The search covers 15 crystals of space group Pmn2_1 and stops at one whose minimum direct gap is 1.40 eV, within 0.08 eV. Calculations use G0W0@PBE in VASP, one candidate per run. Before these calculations, all structures had been relaxed with PBEsol.

For all candidates, the mean atomic mass is known beforehand:

| candidate | mean atomic mass (u) |
|---|---|
| GaAlAs2 | 62 |
| GaAlN2 | 31 |
| InAlN2 | 42 |
| InBN2 | 38 |
| GaAlP2 | 40 |
| Al2SbAs | 63 |
| LiBiTeSe | 106 |
| OsSnS | 114 |
| SiGe3 | 61 |
| FeTeSe | 87 |
| Al2SeS | 41 |
| RuTeSe | 103 |
| Ga2AsCl | 62 |
| GaInSe2 | 86 |
| OsTeSe | 132 |

Among crystals of space group Pmn2_1, a higher mean atomic mass mostly goes with a smaller minimum direct gap, according to earlier results. This guides the choice of candidates.

The search starts with OsTeSe, which gives 0.95 eV.

With the value too low, LiBiTeSe follows, with a lower mean atomic mass of 106 u. It yields 1.39 eV.

The value meets the target 1.40 eV within the tolerance, so this crystal is the result of the search.